Al4AsP3 (Pm): choosing the share of Al replaced by Ge to reach a given maximum gap near the Fermi level

At what share of Al replaced by Ge does the maximum gap near the Fermi level of Al4AsP3 (Pm) come to 0.972 eV, within 0.020 eV? Calculations with PBEsol in VASP provide the answer. Only a fixed set of settings could be run, namely 0, 4.17, 6.25 and 12.5 %.

At 6.25 %, the first calculation yielded 1.273 eV.

The value was too high. Since one run alone does not indicate the direction, a second run followed at 12.5 %, giving 0.967 eV. The result meets the target of 0.972 eV within the tolerance, which ended the search after two runs.